To find the biaxial strain in the (001) plane giving ZrS3 (P2_1/m) a density of 3.85 g/cm³ (tolerance 0.01 g/cm³), a series of r2SCAN+D3(BJ) calculations was carried out in VASP. The settings open to calculation are limited to -2, -1, 0, +1 and +2 %.

The initial calculation, at -1 %, returns 3.80 g/cm³. At this stage the result is too low. It is known that stretching a crystal usually lowers its density, so the search moved to -2 %, which gave 3.85 g/cm³. The result is within the tolerance, and no further runs are needed.